Using r2SCAN+D3(BJ) in the unnamed plane-wave code, we calculate the band gap of 8 crystals of space group C2/c one at a time until one comes to 4.318 eV, within 0.100 eV. The formation energy of each candidate is known from earlier calculations and is listed below.

| candidate | formation energy (eV/atom) |
|---|---|
| ScTaO4 | -3.466 |
| Ta2O5 | -3.096 |
| Sr2ScTaO6 | -3.554 |
| Na2Al3AgO6 | -2.573 |
| Ta2S5 | -1.003 |
| V2S5 | -0.901 |
| BaTiS4 | -1.603 |
| V2O5 | -2.430 |

We choose with a rule drawn from earlier results for crystals of space group C2/c: a higher formation energy mostly means a smaller band gap.

1. We start with V2S5, whose band gap comes out as 0.309 eV.
2. The result lies below the target. We therefore move to ScTaO4, with a lower formation energy of -3.466 eV/atom, and obtain 4.274 eV.

Since the result lies within the tolerance, this is the crystal sought and no further candidates need checking.